Calculations with rev-vdW-DF2 in VASP were used to find at which pressure the volume per atom of SiGe2C (P-6m2) came to 16.62 Å³, within 0.20 Å³. At no setting other than 0, 2, 4 and 6 GPa was a run possible.

The search began at 0 GPa, where the calculation gave 20.28 Å³. 4 GPa was tried next and gave 16.89 Å³. It had been chosen because the value was too high and because pressure lowers the volume per atom. The change was in the right direction but too small. A run further along, at 6 GPa, gave 16.49 Å³. This was within the tolerance, and the search ended. Interpolation between the runs placed the exact value of 16.62 Å³ at roughly 5.35 GPa.